The search concerns 16 crystals of three elements. The aim is to find one with a minimum direct gap of 2.1 eV ± 0.1 eV, calculating the candidates one at a time with vdW-DF-cx in SIESTA 5.4.2.

The formation energy of each candidate is known from earlier calculations and is listed below.

```
candidate                   formation energy (eV/atom)
GaInO3 (C2/m)                                  -1.7360
NaLi2Sb (Heusler)                              -0.6116
Ca3SbAs (Pmm2)                                 -0.9571
CsPbBr3 (cubic perovskite)                     -1.6506
GaIn5P6 (P-4m2)                                -0.2009
CsPbF3 (I4/mcm)                                -2.6866
Mg2Zn5O7 (R3m)                                 -2.0229
KNO3 (R3m)                                     -1.1873
Al2SbAs (P-4m2)                                -0.2957
BeHg4Te5 (Imm2)                                -0.1235
Ge2PbTe3 (Immm)                                -0.2051
TiSiC2 (P6_3mc)                                -0.1237
Na2NiO2 (P2_1/m)                               -1.2724
MgPbO2 (P4mm)                                  -1.7462
MgZnO2 (P4/mmm)                                -2.2523
YAlO3 (R-3c)                                   -3.6985
```

Previous results for crystals of three elements relate the two properties. Those with a higher formation energy mostly have a smaller minimum direct gap, and this directs the choice.

The calculation for CsPbF3, the first candidate, yields 3.1 eV. The value lies above the target. Next comes MgPbO2, which has a higher formation energy, namely -1.7462 eV/atom, and gives 2.2 eV. This is the crystal sought. The search ends after two runs.